Target: a density of 5.64 g/cm³ for Sc2InN3 (C2/m), within 0.01 g/cm³. Setting varied: biaxial strain in the (001) plane. Method: PBE in Quantum ESPRESSO 7.5. For this question, the choice is limited to 0, +0.8, +1.6 and +2.4 %, since those are the only settings at which runs are possible.

At +2.4 %, the result is 5.52 g/cm³.

At this point the result is too low. It is known that stretching a crystal usually lowers its density. Following that, the next run uses +0.8 %, and the value there is 5.64 g/cm³.

This falls inside the tolerance, so no further runs are needed. In total the search took two runs.